At which biaxial strain in the (0001) plane does the volume per atom of GePbAs2 (R3m) come to 29.78 Å³, within 0.09 Å³? I answered this with PBE+D3(BJ) calculations in Quantum ESPRESSO. The settings are limited to -1.6, -0.8, 0, +0.8 and +1.6 %, so any run has to use one of them.

I started at 0 %, which gave 30.10 Å³. At this point the result was too high. It is known that stretching a crystal usually gives it more volume, and that told me which side to search on. The next setting was -1.6 %, with a result of 29.44 Å³. A linear estimate from the last two runs points to about -0.78 %. I used -0.8 %, the closest available setting, and it gave 29.84 Å³. Since this lies within the tolerance, no further runs were needed. The search took three runs in total.